**Screening crystals of space group I4/mmm for one particular volume per atom**

The task is to find, among 10 crystals of space group I4/mmm, one with a volume per atom of 18.0 Å³, give or take 1.0 Å³. Each candidate is calculated in turn with PBE in VASP 6.6.1. The mean atomic mass of each candidate is known in advance, as the table shows:

```
candidate  mean atomic mass (u)
Ta                          181
Sb3O                         95
Na2Zn2Sn                     59
HfTe2                       145
Li2GeAs2                     47
Mg3B                         21
NbSnSe4                      88
Ba2H                         92
TiB3                         20
Si3C2                        22
```

The choice of candidates draws on a trend seen in crystals of space group I4/mmm. There, a higher mean atomic mass mostly goes with a larger volume per atom.

We start with Sb3O. The calculation gives 22.3 Å³. That is too high, so the next candidate should have a lower mean atomic mass. The choice is Na2Zn2Sn, whose mean atomic mass is 59 u. It gives 24.3 Å³. With Na2Zn2Sn, the value went the wrong way. The mean atomic mass clearly does not tell the whole story. We continue. Since the value exceeded the target, the next candidate was Mg3B, with a lower mean atomic mass of 21 u. Its result was 16.9 Å³. A straight line through the last two results puts the target at a mean atomic mass of about 27 u. Of the candidates left, Si3C2 comes nearest, at 22 u. It gives 11.2 Å³. Against expectation, the result for Si3C2 drifts away from the target. So the mean atomic mass is only part of the picture. The search carries on. Since the value is too low, the next choice is Li2GeAs2, with a higher mean atomic mass of 47 u. The result is 18.5 Å³. The result falls within the tolerance. This is the crystal the search set out to find.